### Finding the pressure that gives GeBi2Te2S2 (Imm2) a chosen volume per atom

Which pressure gives GeBi2Te2S2 (Imm2) a volume per atom of 26.7 Å³, within 0.2 Å³? This is found by calculation, with vdW-DF-cx in SIESTA. Runs are possible only at 0, 2, 4 and 6 GPa.

The first run, at 4 GPa, gives 27.6 Å³. So far the result is too high. It is known that pressure lowers the volume per atom. The search therefore moves to 6 GPa, which gives 26.7 Å³. This is close enough, and the search ends.